The task is to find the biaxial strain in the (0001) plane at which the volume per atom of InS (P-6m2) reaches 24.57 Å³, within 0.06 Å³. This is answered by calculations with LDA in CP2K 2026.2. A run may be performed at each of the settings -1.5, 0, +1.5 and +3 %, but at no other setting.

At 0 %, the first calculation yields 24.97 Å³.

The result so far is too high, and since stretching a crystal usually gives it more volume, the setting −1.5 % is the appropriate next step. It gives 24.53 Å³. The result agrees with the target of 24.57 Å³ within the tolerance, so the search is complete after two runs.